The question was which of 14 crystals of space group Pm had a mean nearest-neighbour distance of 1.816 Å, within 0.030 Å. The mean nearest-neighbour distance was calculated for one candidate at a time with r2SCAN in VASP. Below, the already known mean atomic mass is listed for every candidate.

| candidate | mean atomic mass (u) |
|---|---|
| La3Lu4ScS12 | 77.31 |
| Ti2NbWO8 | 41.71 |
| CoNi6PtSi8 | 51.93 |
| NaAuH2S2 | 47.68 |
| Zr2TiPb3O9 | 66.39 |
| SiGe10Sn | 72.76 |
| Zr5HfN4 | 69.06 |
| Ti4Ni4PtSi2Ge | 62.51 |
| SiGe5N8 | 35.95 |
| ZrCo2NiGe4 | 69.79 |
| TaNbAs2O10 | 41.69 |
| Mg2Zn2Cd4Te5Se3 | 94.00 |
| ZrTi2PdSi4 | 50.71 |
| AlGaTl4Sb6 | 137.07 |

Earlier results for crystals of space group Pm showed that those with a higher mean atomic mass mostly had a larger mean nearest-neighbour distance, and this guided the choice of candidates.

The calculation for Mg2Zn2Cd4Te5Se3, the starting candidate, gave 2.634 Å. Since the value exceeded the target, the next candidate was SiGe5N8, with a lower mean atomic mass of 35.95 u. Its result was 1.805 Å. With this result the crystal sought was found, and no further candidates were calculated.